### Finding the strain along [0001] under uniaxial stress that gives Lu (hcp) the wanted mean nearest-neighbour distance

Question: which strain along [0001] under uniaxial stress brings the mean nearest-neighbour distance of Lu (hcp) to 3.4355 Å, within 0.0040 Å? We use PBE calculations in CP2K to find out. The available settings are -2, -1, 0, +1 and +2 %. No other values can be used.

At 0 %, the first run gives 3.3938 Å. So far the result is too low. We use a known fact here: stretching a crystal usually moves its atoms apart. This points to +1 %, which gives 3.4136 Å. A linear estimate from the last two runs gives about +2.1 %. The nearest setting available is +2 %. There we get 3.4335 Å. The result is within the tolerance. The search is done.